The question is which of 8 films with (11-20) faces has an ionisation energy within 0.06 eV of 6.59 eV. Calculations with HSE06 in VASP 6.6.1 are made for one candidate after another. The geometries used here come from an earlier relaxation with PBEsol.

The band gap of each candidate is known from earlier calculations. The following table lists these values.

```
candidate          crystal structure                    film  band gap (eV)
Cd2Si2SbP3(11-20)                  –  8 Å, Sb at the surface           0.96
YInTeSe(11-20)                   R3m                   8.4 Å           1.31
Al2PN(11-20)                     R3m                   8.6 Å           1.43
LiAgCl2(11-20)                   R3m                   8.0 Å           4.36
NaBiS2(11-20)                   R-3m                   8.0 Å           2.55
LiAlS2(11-20)                    R3m                  11.3 Å           3.22
MgZnSe2(11-20)                  P3m1                   8.2 Å           3.47
In2SbAs(11-20)                   R3m                   6.7 Å           0.75
```

For films with (11-20) faces, earlier results link band gap and ionisation energy. Those with a larger band gap mostly have a higher ionisation energy. This relation guides the choice. The search starts with YInTeSe(11-20), which gives 4.30 eV. Being below the target, this calls for a candidate with a larger band gap. LiAgCl2(11-20), at 4.36 eV, gives 7.57 eV. A straight line through the last two points indicates a band gap of about 3.45 eV, and MgZnSe2(11-20), whose band gap of 3.47 eV is the nearest among the rest, returns 6.69 eV. Line through the last two results: band gap ≈ 3.37 eV. Nearest candidate left is LiAlS2(11-20) at 3.22 eV. It gives 6.63 eV. This crystal is therefore the one that was sought.